Biaxial strain in the (001) plane needed for a chosen density in TaNb3Co8 (P-4m2)

Target: a density of 10.924 g/cm³ for TaNb3Co8 (P-4m2), within 0.020 g/cm³. Setting: biaxial strain in the (001) plane. Method: LDA in VASP. The available settings are limited to -3, -2, -1 and 0 %.

We start at 0 %, which gives 10.816 g/cm³. −2 % comes next, because the value is too low and stretching a crystal usually lowers its density. This run gives 11.036 g/cm³. By a linear estimate from the last two points, the target sits at about −1.0 %. The run at −1 %, the closest available, gives 10.927 g/cm³. This result is within tolerance, and the search is done.